Selection by effective electron mass within a set of crystals of three elements

We look for a crystal among 10 crystals of three elements whose effective electron mass is 0.43 mₑ, to within 0.01 mₑ. Each candidate is calculated in turn, using PBEsol+D3(BJ) in GPAW. The atomic positions and cell shapes were taken from a prior PBEsol relaxation.

For each candidate, the band gap is already available from earlier calculations. These values are collected in the following table.

| candidate | band gap (eV) |
|---|---|
| MgZn2S3 (P3m1) | 2.233 |
| Li5BrCl4 (Immm) | 5.483 |
| B4SbP3 (P-43m) | 0.798 |
| Al2InAs3 (P3m1) | 0.797 |
| LiMgF3 (Cmcm) | 7.205 |
| Al2InP3 (P3m1) | 1.163 |
| GaAlN2 (Cm) | 2.989 |
| AlCuCl4 (P-42c) | 2.591 |
| AgHS (Pmc2_1) | 1.014 |
| Si2CO6 (C2) | 6.187 |

Among crystals of three elements, a larger band gap mostly goes with a larger effective electron mass. The search uses this rule to choose the next candidate.

The first candidate is LiMgF3. Its effective electron mass comes out as 0.61 mₑ. The value is above the target. The next candidate needs a smaller band gap. GaAlN2 has 2.989 eV and gives 0.25 mₑ. The target is estimated at a band gap of about 5.097 eV by a straight line through the last two points, and Li5BrCl4, with 5.483 eV, is the closest remaining choice. It gives 0.43 mₑ. This crystal fulfils the target of 0.43 mₑ. The search is complete.